Among 12 crystals that contain potassium, we look for a band gap of 3.5 eV, within 0.2 eV, by computing one candidate at a time with PBE in CP2K 2026.2. Before computing these values, we optimize the structures with r2SCAN.

The candidates and their known mean atomic mass are as follows.

```
candidate	structure	mean atomic mass (u)
KLaHf2O6	P4/mmm	63.1
K2SiF6	Fm-3m	24.5
K2TeOF4	Cmcm	37.2
K3NaTe2O6	P-3	41.0
KSn2BiO6	Fm-3m	58.1
K3Ta2NbB2O12	Amm2	39.3
K3TaNb2B2O12	Amm2	34.9
K6NbSbSe8	R3	67.6
K3NaSe2O6	P-3	32.9
KTi2BiO6	Fm-3m	44.0
K4ZnAsP	R3m	46.8
K2WOF4	Cmcm	44.3
```

The choice of candidates follows a trend seen in earlier results for crystals that contain potassium. In these, a higher mean atomic mass usually comes with a smaller band gap.

1. K6NbSbSe8 comes first, with a calculated band gap of 1.5 eV.
2. To bring the value up, we move to KSn2BiO6, which has a lower mean atomic mass (58.1 u). Its result is 1.0 eV.
3. Contrary to the rule of thumb, KSn2BiO6 takes the value further from the target. The mean atomic mass evidently does not decide the outcome alone, and the search goes on. A lower mean atomic mass should raise the result, so we calculate KTi2BiO6, with 44.0 u, and find 1.3 eV.
4. The value falls short of the target. We therefore choose K3NaSe2O6, whose mean atomic mass is lower at 32.9 u, and obtain 4.4 eV.
5. A linear estimate from the last two results places the target near a mean atomic mass of 36.1 u. The nearest remaining candidate, K2TeOF4 with 37.2 u, yields 4.8 eV.
6. The rule of thumb fails for K2TeOF4, whose result lies further from the target. The mean atomic mass alone thus does not determine the result, and we continue. To bring the value down, we move to K3NaTe2O6, which has a higher mean atomic mass (41.0 u). Its result is 3.5 eV.

This makes it the crystal sought, and the search stops here.